**A target maximum gap near the Fermi level sought within point defects in crystals that contain hafnium**

This entry records the search for a crystal, among 9 point defects in crystals that contain hafnium, with a maximum gap near the Fermi level of 1.076 eV, within 0.100 eV. The maximum gap near the Fermi level is calculated with PBEsol in VASP, one candidate at a time.

The following table lists the change in volume per atom of the candidates, taken from previous calculations.

```
candidate  crystal structure                      defect  change in volume (%)
BaHf2PbO6               Pmm2                     8.33% N                  1.04
Zr2HfTiO8                I-4   V-doped, cell of 48 atoms                 -0.01
HfSiC2                   R3m  Al-doped, cell of 48 atoms                  0.43
SrHfC3N6                  R3  La-doped, cell of 44 atoms                  0.45
Ba2HfTiO6              Fm-3m  Ni-doped, cell of 40 atoms                 -2.24
HfSnS4                  Imma  Ga-doped, cell of 24 atoms                 -2.44
LiHf2BiO6                 R3  Na-doped, cell of 40 atoms                  1.04
HfSnO4                I4_1md                     6.25% N                  1.00
Hf2FeNiO6                 R3                    12.5% Ga                 -1.62
```

Among point defects in crystals that contain hafnium, earlier results indicate that a larger change in volume per atom mostly goes with a larger maximum gap near the Fermi level. The choice of candidates follows this trend.

The search begins with Al-doped HfSiC2, for which the calculated maximum gap near the Fermi level is 0.700 eV. This lies below the target. With its larger change in volume per atom of 1.00 %, HfSnO4 with 6.25% N is calculated next and gives 1.020 eV. With this result inside the tolerance, the crystal sought has been found after two runs.